Target for WSiGeO6 (P2): a mean nearest-neighbour distance of 1.6877 Å, within 0.0006 Å. I vary the biaxial strain in the (001) plane and calculate each setting with PET-MAD-S 1.6 in UPET 0.3.1. I can only run the calculations at -2, -1, 0, +1 and +2 %.

First run at 0 %: 1.6905 Å.

The last result is too high, and stretching a crystal usually moves its atoms apart. I therefore chose -1 % as the next setting. Result: 1.6879 Å.

Close enough to 1.6877 Å. I stop the search after two runs.